**Adjusting the biaxial strain in the (110) plane to reach a required band gap of Cu2O (Pn-3m)**

The aim is to find the biaxial strain in the (110) plane that brings the band gap of Cu2O (Pn-3m) to 0.363 eV, with a tolerance of 0.005 eV. Runs were done with LDA in FLEUR. Prior to these calculations, the geometries were relaxed using another method, PBE. Calculations can be carried out at 0, +0.8, +1.6 and +2.4 % only.

Starting at 0 %, the result is 0.458 eV. The first run was made at an extreme of the available settings, and its result was too high. Only settings on one side therefore remain, so +1.6 % was tried next. This gave 0.397 eV. A straight line through the last two runs reaches the target at about +2.49 %. The nearest available setting is +2.4 %, which gives 0.361 eV. The target of 0.363 eV is thus met within tolerance, and the search stops here.